Searching crystals that contain chlorine for a target formation energy

Among 10 crystals that contain chlorine, we look for a formation energy of -1.932 eV/atom within 0.070 eV/atom. Candidates are run one after another with PET-OMat-S in UPET. The table below lists the mean nearest-neighbour distance for each candidate, as known from earlier calculations.

```
candidate,structure,mean nearest-neighbour distance (Å)
CoNiPCl,P3m1,2.21
Na2PH2Cl,Pm,2.10
Ag3AuCl4,I4/mmm,2.74
Cu6HS2Cl,C2,1.96
RbKNaInCl6,F-43m,2.80
Cs2Li2BrCl3,P-4m2,2.72
Na5BrCl4,I4/mmm,2.83
Al2Ga2P3Cl3,C2,2.37
Cu2BrCl,P3m1,2.37
Na6MnCl8,Fm-3m,2.71
```

The choice is guided by earlier results for crystals that contain chlorine: where the mean nearest-neighbour distance is larger, the formation energy is mostly lower. Starting from Na2PH2Cl, the calculated formation energy is -0.665 eV/atom. With the result too high, we turn to Na6MnCl8, which has a larger mean nearest-neighbour distance (2.71 Å). Result: -1.833 eV/atom. A linear estimate based on the last two results gives a mean nearest-neighbour distance of about 2.76 Å. Of the remaining crystals, Ag3AuCl4 is closest at 2.74 Å, and its result is -0.412 eV/atom. With Ag3AuCl4, the value moved away from the target despite the rule of thumb. Since mean nearest-neighbour distance does not settle it alone, the search continues. With the result too high, we turn to Na5BrCl4, which has a larger mean nearest-neighbour distance (2.83 Å). Result: -1.896 eV/atom. The search is therefore over: this crystal meets -1.932 eV/atom.